The density of crystals that contain copper: a search for a target value

We search among 12 crystals that contain copper for one whose density equals 8.54 g/cm³ to within 0.20 g/cm³. Each candidate is calculated in turn, using PBE in VASP.

The mean atomic mass is already known for every candidate, and the table below lists it.

| candidate | structure | mean atomic mass (u) |
|---|---|---|
| LaCuPCl | R3m | 67.2 |
| CuAu2Sn | P3m1 | 144.0 |
| InCuO | P4_222 | 64.8 |
| CuPtAsI | P3m1 | 115.1 |
| Ni3CuAg2Sn2 | Pmm2 | 86.6 |
| CuMo | R-3m | 79.7 |
| SrLaCuTeO6 | F-43m | 51.4 |
| ScCu2IN2 | I-4m2 | 54.5 |
| MnCu2SnSe4 | Amm2 | 77.1 |
| AlCo2CuO4 | C2/m | 34.0 |
| In8CoCuPd2 | P422 | 104.5 |
| CuAg2Sn | P2_1/m | 99.5 |

Earlier results for crystals that contain copper show that those with a higher mean atomic mass mostly have a higher density as well. This trend guides the choice of which candidate to try next. The search begins with LaCuPCl, which yields 3.46 g/cm³. Being below the target, the result points toward a higher mean atomic mass, so we calculate CuPtAsI (115.1 u) and find 8.60 g/cm³. Because this result meets the target of 8.54 g/cm³ within the tolerance, this crystal is the one the search was after.